Here's the question. At what thickness of a film with (111) faces does the ionisation energy of Mg2Si (antifluorite) reach 3.455 eV, within 0.010 eV? We answer it with r2SCAN calculations in GPAW. Runs are possible at 3.7, 7.3, 11 and 14.6 Å. That's the full list.

Let's begin at 14.6 Å. We get 3.340 eV. Too low at the extreme setting. So we can drop that end and look only the other way. 7.3 Å is next. The result is 3.461 eV. That is within the tolerance. We stop here.